**Adjusting pressure to reach a chosen lattice parameter a in Ga3In4Sb4As3 (Cm)**

For Ga3In4Sb4As3 (Cm), the lattice parameter a depends on the pressure. Runs with PBEsol in VASP find the pressure that gives 18.8110 Å, within 0.0200 Å. The available settings are 0, 1.5, 3 and 4.5 GPa. No other setting can be run.

First run at 0 GPa. Result: 18.9781 Å. The value so far is too high. Since pressure usually shortens the lattice parameters, the next setting is 1.5 GPa. It gives 18.8062 Å. This is close enough. The search stops.